Finding the biaxial strain in the (0001) plane that gives Hf2TiSe5S (P3m1) a chosen density

For Hf2TiSe5S (P3m1), which biaxial strain in the (0001) plane gives a density of 6.54 g/cm³, to within 0.01 g/cm³? Calculations with rev-vdW-DF2, run in VASP 6.6.1, will tell us. Calculations are possible at 0, +0.5, +1 and +1.5 %, but not at any setting in between.

We start at +1.5 %, which gives 6.45 g/cm³. Our value is too low. It is known that stretching a crystal usually lowers its density, so the search continues with +1 %. This gives 6.49 g/cm³.

A linear estimate from the last two runs puts the target at about +0.38 %. The nearest setting we can use is +0.5 %, giving 6.54 g/cm³. This is within the tolerance, so the search stops here.